The target is a volume per atom of 11.2 Å³ (within 0.1 Å³) for ZnGeN2 (P-6m2). Calculations with LDA in VASP 6.6.1 locate the required pressure. The accessible settings are limited to 0, 4, 8 and 12 GPa.

Starting from 0 GPa, the result is 12.4 Å³. At this stage the result is too high. It is known that pressure lowers the volume per atom. The search therefore moves to 4 GPa, which yields 11.9 Å³. The linear estimate from the last two runs is about 9.6 GPa. At 8 GPa, nearest to it, the result is 11.5 Å³. Next comes 12 GPa, the setting closest to the linear estimate of about 11.0 GPa. It gives 11.2 Å³. This lies within the tolerance of the target, so the search ends after four runs.